To find the strain along [010] under uniaxial stress at which Bi3Se4Br (C2/m) has a band gap of 0.976 eV (within 0.008 eV), I did a series of PBEsol runs with VASP. The calculations can only be run at -1.6, -0.8, 0, +0.8 and +1.6 %.

The first run, at 0 %, gave 0.915 eV.

This falls short of the target. With only one point it is unclear in which direction to move, so the next run was at +1.6 %, which gave 0.828 eV.

Fitting a straight line to the last two runs points to about -1.12 %. The run at -0.8 %, as close to that as the settings allow, gave 0.952 eV.

Going by a straight line through the two most recent runs, the target should lie near -1.26 %. I used the nearest available setting, -1.6 %, which gave 0.981 eV.

That falls within the tolerance, so no further runs were needed.